Sought is the biaxial strain in the (100) plane at which SnSiO4 (P2) has a volume per atom of 14.10 Å³ (within 0.03 Å³). Calculations with PBEsol in GPAW 26.7.0 are used for this. Runs can be performed at the following settings only: -1.6, -0.8, 0, +0.8 and +1.6 %.

First, 0 % is tried. This gives 13.96 Å³. Because stretching a crystal usually gives it more volume, a value that is too low indicates on which side the next setting should lie. The setting +0.8 % was taken and yielded 14.11 Å³. With this, the target of 14.10 Å³ is met within the tolerance, and the search is ended.